### Band gap of MoS2 (P6_3/mmc) as a function of biaxial strain in the (0001) plane

This search looks for the biaxial strain in the (0001) plane that gives MoS2 (P6_3/mmc) a band gap of 1.06 eV, with a tolerance of 0.01 eV. All runs use r2SCAN in Quantum ESPRESSO. All calculations use crystal structures relaxed previously with PBE+D3(BJ). The available settings are limited to -4.5, -3, -1.5 and 0 %.

The search starts at 0 %, which gives 0.89 eV. Run one, at the end of the available range, fell short of the target. This left settings on a single side only. The next choice was -1.5 %, with a result of 0.93 eV.

The direction was correct, the step too short. A run at -3 % gives 0.99 eV. A linear estimate from the last two results puts the target near -4.8 %. The closest setting is -4.5 %, which gives 1.06 eV. The target of 1.06 eV is met within the tolerance, and the search is complete.

The table below lists all runs described above, in the order in which they were made.

\begin{tabular}{lr}
\hline
strain (\%) & band gap (eV) \\
\hline
0 & 0.89 \\
-1.5 & 0.93 \\
-3 & 0.99 \\
-4.5 & 1.06 \\
\hline
\end{tabular}